The aim here is a minimum direct gap of 1.42 eV for MgZnSe2 (P3m1), to within 0.01 eV, by adjusting the biaxial strain in the (0001) plane. Each trial is a calculation with PBE in GPAW. Only the following settings can be computed: -1.6, -0.8, 0, +0.8 and +1.6 %.

At 0 %, the starting point, the result is 1.57 eV. That is too high, and a single run does not show which way to move, so a second run is made at -1.6 %. It gives 1.62 eV. The wrong direction, as it turned out. A run at +0.8 %, on the other side, yields 1.53 eV. The result has moved toward the target but has not reached it, so we continue to +1.6 % and get 1.42 eV. The target of 1.42 eV has now been reached closely enough, and the search finishes after four runs.